### Search among cadmium-doped crystals for a target maximum gap near the Fermi level

The question was which of 13 cadmium-doped crystals has a maximum gap near the Fermi level of 1.07 eV, within 0.20 eV. We calculated the maximum gap near the Fermi level for one candidate at a time with r2SCAN+D3(BJ)-ATM in the unnamed plane-wave code.

Each candidate's distance to the site's neighbours had been calculated earlier. These values are given below.

```
candidate    crystal structure                      defect  mean distance to neighbours (Å)
CuAgHgSiSe4                I-4  Cd-doped, cell of 32 atoms                             2.68
CuBC4N4                  P-43m  Cd-doped, cell of 40 atoms                             2.16
NbInO4                    P2/c  Cd-doped, cell of 24 atoms                             2.24
Al4Se3S                   P3m1  Cd-doped, cell of 32 atoms                             2.56
AlGaInP3                C222_1  Cd-doped, cell of 24 atoms                             2.52
ZnAl2O4                 spinel  Cd-doped, cell of 56 atoms                             2.08
GaAgSe2                  I-42d  Cd-doped, cell of 40 atoms                             2.61
TiZnO3                     R-3  Cd-doped, cell of 40 atoms                             2.25
LaGaO3                    R-3c  Cd-doped, cell of 30 atoms                             2.15
KZn2BBr2O3                 R32  Cd-doped, cell of 63 atoms                             2.16
InCuTe2                  I-42d  Cd-doped, cell of 32 atoms                             2.82
Cu2ZnSnS4                  I-4  Cd-doped, cell of 32 atoms                             2.49
Sc4In3N7                  C2/m  Cd-doped, cell of 28 atoms                             2.38
```

Earlier results had shown that, for cadmium-doped crystals, the distance to the site's neighbours and maximum gap near the Fermi level mostly move in opposite directions, a larger distance to the site's neighbours going with a smaller maximum gap near the Fermi level. This informed the choice. We started with Cd-doped InCuTe2, which gave 0.38 eV. Since the result was too low, we chose Cd-doped CuAgHgSiSe4, with a smaller distance to the site's neighbours (2.68 Å). Its result was 0.28 eV. The result for Cd-doped CuAgHgSiSe4 moved away from the target, against the rule of thumb, so the distance to the site's neighbours was not all that counted. The search went on. Since the result was too low, we chose Cd-doped Al4Se3S, with a smaller distance to the site's neighbours (2.56 Å). Its result was 1.21 eV. This crystal met 1.07 eV, which ended the search after three runs.